# Screening crystals of three elements for a target exciton binding energy

A search was undertaken among 9 crystals of three elements for an exciton binding energy of 1.962 eV, within 0.060 eV. Candidates are treated individually, with G0W0+BSE in VASP. The structures used here were relaxed beforehand with r2SCAN.

Earlier calculations give the following values of the refractive index at 589 nm with excitons for the candidates.

```
candidate          refractive index at 589 nm, with excitons
CdTiO3 (R3c)                                            2.40
MgV2O6 (C2/m)                                           2.07
ZrSiO4 (I4_1/amd)                                       1.99
Ta3NbO10 (P1)                                           2.47
MgTa2O6 (C2/m)                                          1.99
RbReO4 (I4_1/a)                                         1.66
ScAl3N4 (P3m1)                                          2.26
LiYS2 (I-42d)                                           2.11
WSnO5 (C2)                                              2.22
```

Among crystals of three elements, earlier results indicate that a higher refractive index at 589 nm with excitons mostly goes with a smaller exciton binding energy. The selection of candidates is guided accordingly.

1. The search started from Ta3NbO10, for which the calculated exciton binding energy is 0.474 eV.
2. Since the value falls short of the target, the next candidate was chosen with a lower refractive index at 589 nm with excitons. This is MgV2O6, at 2.07, and the result was 1.960 eV.

The result matches the target of 1.962 eV, so this is the crystal that was looked for.